Adjusting the biaxial strain in the (001) plane to bring ZrHfTiN3 (Imm2) to a target mean nearest-neighbour distance

Aim: find the biaxial strain in the (001) plane at which ZrHfTiN3 (Imm2) has a mean nearest-neighbour distance of 2.199 Å (tolerance 0.001 Å). Method: PET-MAD-S 1.6, run in UPET. Only -1.5, -0.75, 0, +0.75 and +1.5 % can be run, and nothing else is available.

The first calculation, at +0.75 %, comes out at 2.210 Å.

-0.75 % next, because the value is too high and stretching a crystal usually moves its atoms apart. Result: 2.199 Å.

Inside the tolerance, so search finished. Total: two runs.